Among 11 point defects in crystals that contain niobium, one with a defect formation energy of 3.7 eV, within 0.2 eV, is sought. Each candidate gets a separate LDA calculation in VASP 6.6.1. Earlier calculations provide these outward shifts of the neighbours for the candidates:

| candidate | crystal structure | defect | mean outward shift of neighbours (Å) |
|---|---|---|---|
| TiNbO4 | P-42_1m | O vacancy (next to 1 Nb and 2 Ti), cell of 23 atoms | 0.060 |
| NbAlN2 | R-3m | N vacancy, cell of 27 atoms | 0.048 |
| NbW2C2N | P3m1 | W vacancy (next to 3 C and 3 N), cell of 23 atoms | 0.101 |
| K2TaNbO6 | P4/mmm | O vacancy (next to 2 Ta), cell of 29 atoms | 0.147 |
| TaNbO5 | Pm | Nb vacancy, cell of 27 atoms | 0.327 |
| NbCr2Al2MoC2 | P3m1 | C vacancy (next to 3 Cr and 3 Mo), cell of 31 atoms | −0.086 |
| YNbO4 | P2_1 | O vacancy (next to 2 Nb, 4 O and 2 Y), cell of 23 atoms | −0.053 |
| TiNb2Al9 | C2/m | Ti-on-Nb antisite, cell of 24 atoms | −0.013 |
| NbGe2 | P6_222 | Ge-on-Nb antisite, cell of 27 atoms | 0.054 |
| TaNbRu6 | P4/mmm | Ru-on-Ta antisite, cell of 32 atoms | −0.056 |
| TaNb3N4 | Pmm2 | N vacancy (next to 4 Nb and 2 Ta), cell of 31 atoms | 0.011 |

For point defects in crystals that contain niobium, earlier results show outward shift of the neighbours and defect formation energy mostly rising together. A larger outward shift of the neighbours therefore points to a higher defect formation energy. The search starts with the W vacancy in NbW2C2N, which gives 5.7 eV. Too high, so the search moves to a smaller outward shift of the neighbours and takes the N vacancy in NbAlN2 (0.048 Å), which yields 3.7 eV. The search ends here. This crystal meets the target of 3.7 eV.